**The pressure needed for a target lattice parameter c in Ni2Pd (P6_3/mmc)**

We want the pressure at which Ni2Pd (P6_3/mmc) has a lattice parameter c of 4.893 Å, to within 0.003 Å. To find it we run PBEsol in VASP 6.6.1 at several settings. Calculations can be done at 0, 2.5, 5 and 7.5 GPa, and at no other setting.

Our first setting is 0 GPa. It gives 4.937 Å. Our last value was too high, and since pressure usually shortens the lattice parameters, we know where to look next. The run at 5 GPa gives 4.892 Å. The result lies within the tolerance, and we stop the search at this point. The setting that would give exactly 4.893 Å lies, by interpolation, near 4.89 GPa.